Target: a defect formation energy of 1.142 eV (within 0.090 eV) among 9 sulfur vacancies in crystals that contain sulfur. Candidates are calculated one at a time with PBE+D3(BJ) using the unnamed code.

Earlier calculations give the maximum shift of a host atom of each candidate, listed below.

| candidate | crystal structure | defect | max. shift of a host atom (Å) |
|---|---|---|---|
| ScVSe2S2 | P3m1 | S vacancy (next to 3 Sc), cell of 23 atoms | 0.426 |
| HfTaSeS3 | P3m1 | S vacancy (site 1 of 3), cell of 23 atoms | 0.079 |
| HfSnSe2S2 | P3m1 | S vacancy (next to 3 Sn), cell of 23 atoms | 0.667 |
| FeS | P4/nmm | S vacancy, cell of 31 atoms | 0.070 |
| In8Se5S3 | Pm | S vacancy (site 3 of 3), cell of 31 atoms | 0.409 |
| HfS2 | CdI2 type | S vacancy, cell of 26 atoms | 0.312 |
| SnS2 | CdI2 type | S vacancy, +1.6% biaxial strain in the (0001) plane, cell of 26 atoms | 0.720 |
| VW3S8 | Pmm2 | S vacancy (site 4 of 4), cell of 23 atoms | 0.055 |
| TaMo3Se2S6 | Pm | S vacancy (site 5 of 6), cell of 23 atoms | 0.062 |

In earlier results for sulfur vacancies in crystals that contain sulfur, those whose maximum shift of a host atom is larger mostly have a lower defect formation energy. The selection follows this rule, restricted to sulfur vacancies in crystals that contain sulfur.

First candidate: the S vacancy in TaMo3Se2S6, giving 3.594 eV.

This is too high, so a crystal with a larger maximum shift of a host atom is next: the S vacancy in HfSnSe2S2, with 0.667 Å. It gives 1.760 eV.

The result exceeds the target. Next is the S vacancy in SnS2, whose maximum shift of a host atom is larger at 0.720 Å, and it gives 1.196 eV.

This matches the target of 1.142 eV within the tolerance, so the crystal is the one looked for.